The question was at which strain along [0001] under uniaxial stress the volume per atom of Ga3InN4 (P3m1) comes to 12.803 Å³, within 0.009 Å³. We answered it with PBE calculations in VASP 6.6.1. Calculations are available only at -2.4, -1.6, -0.8 and 0 %.

The starting point was −1.6 %, which gave 12.697 Å³. So far the result is too low. It is known that stretching a crystal usually gives it more volume. The search therefore moves to −0.8 %. There the value is 12.753 Å³.

From the last two runs, a linear estimate puts the target at about −0.09 %. The run at the nearest setting, 0 %, yielded 12.809 Å³. This meets the tolerance. In total, the search required three runs.